Our task is to find the pressure that brings the change in volume per atom of MnS (NiAs type) to -9.730 %, within 0.800 %. Each trial is a calculation with PBE, run in VASP. The available settings are limited to 5, 10, 15 and 20 GPa. Other settings cannot be computed.

Our first run is at 15 GPa. It yields -24.089 %.

This falls short of the target. A single run cannot tell us which way to move, so we add a run at 5 GPa. It gives -10.287 %.

We are now within the tolerance, and the search is complete.